This search uses rVV10 in the unnamed code to find out at which pressure the density of RuPBr (P-6m2) comes to 5.60 g/cm³, within 0.02 g/cm³. Runs can be done only at 0, 0.5, 1 and 1.5 GPa, and at no other settings.

The first run, at 0 GPa, gives 5.32 g/cm³. 1 GPa comes next, because the value is too low and pressure raises the density. This run gives 5.66 g/cm³.

Since the target falls between the results at 0 GPa and 1 GPa, we try 0.5 GPa, which lies in between. The result is 5.59 g/cm³. That falls within tolerance, which finishes the search in three runs.